Crystals of space group Cm: screening by bulk modulus

12 crystals of space group Cm. Looking for a bulk modulus of 46.23 GPa (within 1.00 GPa). One calculation per candidate, Stillinger-Weber in LAMMPS 22 Jul 2025.

Known from earlier runs: the volume per atom of each candidate. See the table.

```
candidate,volume per atom (Å³)
Cd3Hg3SeS5,25.45
Zn6Se5S,22.30
ZnHg3Te2S2,27.59
ZnHg3S4,23.73
Zn3Cd3SeS5,22.77
ZnHg5Te3Se3,29.90
ZnHg3Se2S2,25.23
Zn7HgSe2S6,21.35
Zn3CdTeSeS2,23.94
Zn7Hg2Te6S3,26.50
CdHg3Te3Se,32.22
ZnCd2Te3,32.01
```

We pick using a trend seen before in crystals of space group Cm. Those with a larger volume per atom mostly have a lower bulk modulus. The trend is not assumed beyond crystals of space group Cm. Began with Zn7Hg2Te6S3, which gives 69.10 GPa. Too high. Next comes CdHg3Te3Se, whose volume per atom is larger at 32.22 Å³. Its result is 44.69 GPa. Linear estimate: volume per atom near 31.86 Å³. Nearest remaining candidate is ZnCd2Te3, at 32.01 Å³. Got 46.44 GPa. This crystal is the one we wanted. Search done after three runs.